Lattice parameter a of Al2CoNi (P4/mmm) as a function of pressure

Sought here is the pressure at which Al2CoNi (P4/mmm) attains a lattice parameter a of 2.8516 Å, within 0.0030 Å, as calculated with MACE-MPA-0 in MACE 0.3.16. Only the following settings are available for the runs: 0, 4, 8, 12 and 16 GPa.

The search begins at 12 GPa, which gives 2.8189 Å.
It is known that pressure usually shortens the lattice parameters. As the current value is too low, the next setting is 8 GPa, and it gives 2.8350 Å.
Drawing a straight line through the last two results puts the target near 3.9 GPa, so the next run is at 4 GPa. It gives 2.8525 Å.
The target of 2.8516 Å is met within the tolerance, and no further runs are needed.